This entry tracks a search for the share of Ga replaced by Al that brings the mean nearest-neighbour distance of Ga2O3 (C2/m) to 1.805 Å, within 0.004 Å, using MACE-MPA-0 calculations in MACE. Bear in mind that we can only look at 0, 25, 50, 75 and 100 %, since those are the settings for which runs can be done here.

At 75 %, the starting point, the result is 1.813 Å. Too high so far, and one point is not enough to choose a direction. The second run, at 25 %, gives 1.874 Å. The last step went the wrong way, so the next run is at 100 %, on the other side. It gives 1.804 Å. With 1.804 Å at 100 %, the target of 1.805 Å is met. In total the search used three runs.